We look for the strain along [010] under uniaxial stress at which MgCd2Se3 (Cmc2_1) has a volume per atom of 28.017 Å³. A deviation of up to 0.008 Å³ is accepted. The calculations use r2SCAN in the unnamed code. The available settings are limited to -1, -0.5, 0, +0.5 and +1 %.

The first setting tried is 0 %. The calculation gives 27.973 Å³.

The current value is too low. From physics, stretching a crystal usually gives it more volume. The search therefore moves to +0.5 %. This run gives 28.015 Å³. The result falls inside the tolerance. The search is complete.